Which of the films that contain sulfur meets the ionisation energy requirement

Among 11 films that contain sulfur, the task is to find one with an ionisation energy of 6.885 eV, within 0.060 eV. The ionisation energy is calculated with HSE06@PBE in GPAW 26.7.0, one candidate at a time. The calculations were performed on crystal structures previously relaxed with PBEsol. The table below lists the band gap of every candidate, taken from earlier calculations.

```
candidate         crystal structure                     film  band gap (eV)
Na3PSeS3(001)                     –  14 Å, Se at the surface            3.2
Pb2SeS(100)                  P4/nmm                    6.4 Å            0.9
CdS(11-20)                 wurtzite                    8.3 Å            2.8
CdZnS2(11-20)                   R3m                    7.9 Å            3.0
ZnHgSeS(11-20)                  R3m                    8.1 Å            2.1
ZnS(110)                zinc blende                    3.8 Å            4.0
ZnSiCS(11-20)                     –    8 Å, S at the surface            1.6
Li2In2S3O(11-20)                  –    8 Å, O at the surface            3.4
HfSnS4(110)                    Imma                    7.7 Å            1.8
CdPbSeS(11-20)                  R3m                    6.0 Å            2.1
GeS2(110)                     I-42d                    7.9 Å            3.0
```

Earlier results for films that contain sulfur show that those with a larger band gap mostly have a higher ionisation energy. This guides the choice of candidates. The first candidate is CdS(11-20), and its ionisation energy comes out at 6.783 eV. Since the value is too low, the next choice is CdZnS2(11-20), with a larger band gap of 3.0 eV. The result is 6.776 eV. For CdZnS2(11-20), the value moved away from the target rather than toward it. The band gap is therefore not all that counts, and the search goes on. Since the value is too low, the next choice is Na3PSeS3(001), with a larger band gap of 3.2 eV. The result is 6.436 eV. With Na3PSeS3(001), the value moved away from the target despite the rule of thumb, so the band gap is not the whole story. The search carries on from here. Since the value is too low, the next choice is ZnS(110), with a larger band gap of 4.0 eV. The result is 6.910 eV. That value is close enough to 6.885 eV, so this crystal is the one sought, found after four runs.